Question: which of 10 crystals that contain hafnium reaches an effective electron mass of 0.51 mₑ, within 0.01 mₑ? Candidates are taken one by one and calculated with PBE in VASP.

For each candidate, the band gap is already available from earlier work. The table lists them.

```
candidate   structure  band gap (eV)
MgHfSi2O7          C2          4.838
Ba2HfSi2O8       P4bm          4.468
SrHf2PbO6        P4mm          3.117
ZrHfS4         P4/nbm          0.834
HfSiO4           P2_1          4.689
HfCdO3           C2/m          2.410
HfGeSn2O8        P2/m          1.238
HfSiGeN4           Pm          1.998
ZrHf3O8          C222          4.243
HfSi2GeO8        P3m1          3.907
```

Earlier results for crystals that contain hafnium show that those with a larger band gap mostly have a larger effective electron mass. This guides the choice of the next candidate.

The search begins with HfSi2GeO8, whose effective electron mass is 0.64 mₑ. That is above the target, so the next candidate has a smaller band gap: HfCdO3, at 2.410 eV. It gives 0.40 mₑ. From the last two results, a straight line meets the target at a band gap of roughly 3.096 eV. Among those left, SrHf2PbO6 is nearest with 3.117 eV, and its result is 0.50 mₑ. So this crystal meets the target 0.51 mₑ, and no further candidates need to be checked.